The question was at which biaxial strain in its plane InBiSb4Te3Se6 (single layer) would have a film height of 6.94 Å, to within 0.01 Å. Calculations with PBEsol in VASP were used to answer it. Runs were possible only at the settings 0, +1.2, +2.4 and +4.8 %, so the calculations were limited to these values.

I started at +1.2 %, which gave 7.08 Å. The value was above the target. Since one run could not show the direction, a second run was made at +2.4 %, which gave 6.98 Å. Moving in the same direction, the next run was made at +4.8 %, further on than before. It gave 6.94 Å. The result was within the tolerance, and the search ended here after three runs.